Here we have 13 crystals that contain germanium, and we look for one with a formation energy of -0.686 eV/atom, within 0.050 eV/atom. The formation energy is calculated for one candidate at a time with MS1 in VASP. Earlier calculations give us the mean nearest-neighbour distance of every candidate, listed here:

```
candidate	structure	mean nearest-neighbour distance (Å)
Si3GeN4O2	P1	1.68
Si9Ge	I-4	2.36
Zr2HfGeS8	C222	2.45
MgGeP2	I-42d	2.39
Al2GeSe	I-42d	2.47
MgGeAs2	I-42d	2.49
GeSnAs2	I-42d	2.56
SiGeN2O	P2_1	1.69
MgGeN2	I-42d	1.92
BeGeN2	I-42d	1.79
GePbP2	I-42d	2.48
Ir3Ge	I4/mcm	2.50
GePbAs2	I-42d	2.57
```

Earlier results for crystals that contain germanium show that those with a larger mean nearest-neighbour distance mostly have a higher formation energy. We use this to guide our choice.

1. We begin with Si3GeN4O2, and the result is -1.421 eV/atom.
2. The value is below the target. We move to a larger mean nearest-neighbour distance and pick Si9Ge, with 2.36 Å, which gives 0.007 eV/atom.
3. We are above the target, which points to a smaller mean nearest-neighbour distance. The next candidate is MgGeN2, with a mean nearest-neighbour distance of 1.92 Å, and it gives -0.628 eV/atom.
4. A straight line through the last two results puts the target at a mean nearest-neighbour distance of about 1.88 Å. Of the crystals left, BeGeN2 comes nearest, with 1.79 Å, and it gives -0.703 eV/atom.

This crystal meets the target of -0.686 eV/atom, so no more candidates need to be checked. In total the search took four runs.